Screening crystals that contain antimony for a target effective hole mass

Here we look for a crystal among 10 crystals that contain antimony with an effective hole mass of 0.8 mₑ, within 0.1 mₑ, calculating the effective hole mass with r2SCAN in VASP 6.6.1 candidate by candidate. The crystal structures were relaxed with PBE+D3(BJ) before these calculations. Earlier calculations already give the minimum direct gap for every candidate, as listed here.

```
candidate    structure  minimum direct gap (eV)
Sb4Te3S3            Cm                     0.36
BiSb3Te2Se4         Pm                     0.46
AlSbTeSe2          R3m                     0.56
ScSbSe3            R3m                     0.96
SbAsTe2S           R3m                     0.40
InSb3S6            R3m                     0.58
InSbSe3            R3m                     0.61
Bi3SbS6            R3m                     0.66
Sb2SeSI2        P2_1/m                     1.64
SbAsSe3            R3m                     0.37
```

The choice here is guided by earlier results for crystals that contain antimony, where a larger minimum direct gap has mostly come with a larger effective hole mass. The first crystal calculated is Sb4Te3S3. Its effective hole mass is 0.1 mₑ. That is below the target. Next comes ScSbSe3, with a larger minimum direct gap of 0.96 eV, and it gives 0.5 mₑ. Since the result is below the target, a crystal with a larger minimum direct gap comes next. Sb2SeSI2, at 1.64 eV, gives 1.3 mₑ. After three runs, the search ends without a match. The results so far and the rule that guided the search point to a minimum direct gap between 0.96 eV and 1.64 eV, but none of the untried candidates falls in that range. The closest result was that of ScSbSe3, at 0.5 mₑ.